We search 11 crystals that contain scandium for a formation energy of -0.6304 eV/atom, with a tolerance of 0.1000 eV/atom, calculating one candidate at a time with MACE-MPA-0 in MACE.

Earlier calculations have already provided the mean nearest-neighbour distance for all the candidates, which are listed here.

| candidate | structure | mean nearest-neighbour distance (Å) |
|---|---|---|
| Sc2Ge2Te5 | Cm | 2.8365 |
| YSc2GaN4 | P4mm | 2.1508 |
| YScO3 | R32 | 2.1698 |
| La2YSc3O9 | P3m1 | 2.2384 |
| ScN | rock salt | 2.2582 |
| ScGaP2O8 | P-4 | 1.6053 |
| Y3Sc3Ta2O14 | C2 | 2.0531 |
| Sc2Al4GaInO12 | P-1 | 1.8461 |
| Sc6CoTe2 | P-62m | 2.8393 |
| ScNiP | half-Heusler | 2.4460 |
| CsScNb2O7 | P4/mmm | 2.1149 |

For crystals that contain scandium, previous calculations suggest that the mean nearest-neighbour distance and the formation energy tend to rise together. We choose the next candidate on that basis.

We start with Y3Sc3Ta2O14. Its formation energy is calculated to be -3.4890 eV/atom. The value lies below the target, and the next choice is therefore Sc6CoTe2, with a larger mean nearest-neighbour distance of 2.8393 Å. Its result is -0.6747 eV/atom. That matches the target of -0.6304 eV/atom within the tolerance, and the search is complete after two runs.